At what pressure does the elastic constant C44 of NbFeSb (half-Heusler) reach 82.7 GPa, within 0.6 GPa? Calculations with PBEsol in VASP answer this. The choice of setting is limited to 0, 3, 6 and 12 GPa.

A first calculation at 0 GPa gives 71.1 GPa. The result is too low, and the first run sat at the edge of the range. So only one direction is left. Running 3 GPa gives 74.3 GPa.

A straight line through the last two results points to 10.9 GPa. The nearest setting we can use is 12 GPa. It gives 82.6 GPa. This is within the tolerance. The search ends.